We searched for the biaxial strain in the (0001) plane that brought the density of Zr2CN (R-3m) to 6.856 g/cm³, to within 0.010 g/cm³, using PET-OMat-S calculations in UPET. Only a fixed set of settings was available for the simulations: 0, +1, +2 and +3 %.

At +2 %, the starting point, the result was 6.681 g/cm³. With the current value too low, the search drew on a basic fact: stretching a crystal usually lowers its density. Following it, the next run was made at +1 % and gave 6.771 g/cm³. The last two runs, joined by a straight line, pointed to roughly +0.1 %. At 0 %, the closest setting on offer, the result was 6.861 g/cm³. The search stopped at 0 %, where the value of 6.861 g/cm³ met the target. It had taken three runs.

Each run mentioned above is listed here in the order in which it was done.

| strain (%) | density (g/cm³) |
|---|---|
| 2 | 6.681 |
| 1 | 6.771 |
| 0 | 6.861 |